**Screening of crystals of space group Pca2_1 for mean nearest-neighbour distance**

The objective is to find, among 8 crystals of space group Pca2_1, a crystal whose mean nearest-neighbour distance is 2.4396 Å within 0.0200 Å. Each candidate is calculated separately with PBE in VASP.

For all candidates, the mean atomic mass is available in advance, as given in the following table.

| candidate | mean atomic mass (u) |
|---|---|
| HfO2 | 70 |
| LiSiNO | 16 |
| TiNbO4 | 34 |
| GaAlN2 | 31 |
| ZrO2 | 41 |
| GaInP2 | 62 |
| In2AsP | 84 |
| Al2SbAs | 63 |

Among crystals of space group Pca2_1, a higher mean atomic mass has in earlier results mostly gone with a larger mean nearest-neighbour distance. The choice of candidates is guided accordingly. The search begins with GaAlN2. Its mean nearest-neighbour distance is calculated as 1.9147 Å. With the result too low, a candidate with a higher mean atomic mass is selected, namely Al2SbAs at 63 u. It yields 2.5384 Å. Drawing a straight line through the two most recent results gives a mean atomic mass of roughly 58 u. Among those left, GaInP2 (62 u) is nearest and yields 2.4301 Å. The search is therefore complete, with this crystal as the result after three runs.